**Crystals that contain phosphorus: screening by minimum direct gap**

Which of 12 crystals that contain phosphorus has a minimum direct gap of 0.816 eV, within 0.060 eV? Candidates are calculated one at a time with PBEsol in ABINIT 10.8.3.

Previous calculations give these formation energies for the candidates.

| candidate | structure | formation energy (eV/atom) |
|---|---|---|
| AlGa2Sb2P | I-4m2 | −0.15 |
| Ga5InP6 | P3m1 | −0.34 |
| GaP | wurtzite | −0.40 |
| AlGa2P3 | P3m1 | −0.46 |
| Al2InSbP2 | Imm2 | −0.30 |
| Ca3PCl3 | Pm-3m | −2.08 |
| Al4SbAs2P | Cm | −0.36 |
| B3P2N | P3m1 | −0.31 |
| Al3AsPN | Imm2 | −0.58 |
| Ga5As3P2 | R3m | −0.34 |
| Al2SbP | R3m | −0.27 |
| In3AsP2 | Cm | −0.19 |

Guiding the choice: in earlier results for crystals that contain phosphorus, those with a higher formation energy mostly had a smaller minimum direct gap. For Al4SbAs2P, the first candidate, the calculated minimum direct gap is 0.931 eV. Above target, so the next pick is Al2SbP, whose formation energy, −0.27 eV/atom, is higher. Result: 0.367 eV. With the value too low, Ga5As3P2 comes next for its lower formation energy of −0.34 eV/atom, and it gives 0.812 eV. This is the crystal we were looking for, so the search stops here.